Using PBEsol in VASP, we calculate the electron affinity of 8 films with (10-10) faces that contain fluorine one by one until a value of 1.73 eV, within 0.20 eV, is found.

We begin from the band gap of the candidates, taken from earlier calculations and given in the table that follows.

```
candidate       crystal structure                    film  band gap (eV)
LuF3(10-10)                 P-3m1                  10.1 Å          6.324
Li2ZrF6(10-10)              P-31m                   8.6 Å          6.836
Ba3Cl5F(10-10)                  –  14 Å, F at the surface          4.787
YF3(10-10)                  P-3m1                  17.0 Å          7.199
LiAgF2(10-10)                R-3m                   5.1 Å          1.257
LiAuF6(10-10)                 R-3                   5.8 Å          0.723
AlF3(10-10)                  R-3c                   7.1 Å          6.021
ZnSnF6(10-10)                 R-3                   7.6 Å          2.120
```

For films with (10-10) faces that contain fluorine, earlier results indicate that the electron affinity is mostly smaller where the band gap is larger. The choice of candidates follows this trend.

1. For LiAgF2(10-10), the first candidate, the calculation yields 4.48 eV.
2. Too high. Following the rule of thumb, we move to a larger band gap and calculate Ba3Cl5F(10-10) (4.787 eV), which gives 2.05 eV.
3. The linear estimate from the last two results is a band gap of about 5.252 eV. Among the remaining crystals, AlF3(10-10), with 6.021 eV, is nearest, and its value is 3.75 eV.
4. Contrary to the rule of thumb, AlF3(10-10) takes us further from the target. The band gap evidently does not decide the matter alone, and we continue. Since the value is too high, we choose YF3(10-10), which has a larger band gap of 7.199 eV. The calculation yields 1.77 eV.

Since the result falls within the tolerance, the search ends with this crystal.